AlCo (CsCl type): setting the density by way of the biaxial strain in the (001) plane

Here the task is to find which biaxial strain in the (001) plane gives AlCo (CsCl type) a density of 6.053 g/cm³, within 0.009 g/cm³, and PET-OMat-S calculations in UPET do the work. We're limited here, because the only settings available for a run are -1.6, -0.8, 0, +0.8 and +1.6 %.

First we try 0 %. That gives 6.155 g/cm³. What we have so far is too high. Physics helps here: stretching a crystal usually lowers its density. Following that, the next setting is +1.6 %, and it gives 6.049 g/cm³.

That does it: at +1.6 % we get 6.049 g/cm³, which meets the target of 6.053 g/cm³, after two runs. Exactly 6.053 g/cm³ would come at about +1.540 %, interpolating between the runs.